The question is which share of Cl replaced by Br brings the band gap of TiCl2F2 (Cmmm) to 0.56 eV, within 0.03 eV. Calculations with PW91 in VASP answer it. The geometries are PBE+D3(BJ)-relaxed. The available settings are 0, 33.3, 66.7, 83.3 and 100 %. No others can be run.

At 100 %, the first result is 0.49 eV. The first setting lay at the edge of the range. The resulting value was too low. The search could only continue in one direction. It continued with 66.7 %. The value there is 0.65 eV.

A straight line through the last two runs reaches the target near 85 %. The nearest available setting is 83.3 %. It gives 0.57 eV. This is close enough to 0.56 eV. The search is complete.

Run log, in order of execution:

| share replaced (%) | band gap (eV) |
|---|---|
| 100 | 0.49 |
| 66.7 | 0.65 |
| 83.3 | 0.57 |